## Finding the pressure that gives SiGe (C2/c) the wanted lattice parameter b

At which pressure does the lattice parameter b of SiGe (C2/c) reach 7.8129 Å, within 0.0030 Å? I answer this question with r2SCAN calculations in VASP 6.6.1. I can only run the calculation at the following settings: 0, 0.5, 1, 1.5 and 2 GPa.

I start with a run at 0 GPa and obtain 7.8448 Å. My result is too high at this point. Since pressure usually shortens the lattice parameters, the next setting should be 0.5 GPa. It gives 7.8295 Å. A straight line through the last two runs reaches the target at about 1.04 GPa. The nearest setting available is 1 GPa, which gives 7.8145 Å. This is within the tolerance, so the search ends here.